# Finding the thickness of a film with (110) faces at which GaSb (zinc blende) reaches a wanted ionisation energy

For GaSb (zinc blende), we ask which thickness of a film with (110) faces gives an ionisation energy of 5.05 eV, with a tolerance of 0.02 eV, and answer it with LDA runs in VASP. All structures had been relaxed with PBE before these calculations. Runs can be performed at 4.4, 6.6, 8.8 and 11 Å, but not at any intermediate setting.

At 8.8 Å, the first result is 4.75 eV.

Too low so far. To see which way to move, we add a run at 4.4 Å, giving 5.05 eV.

This matches the target of 5.05 eV within the tolerance, so the search ends.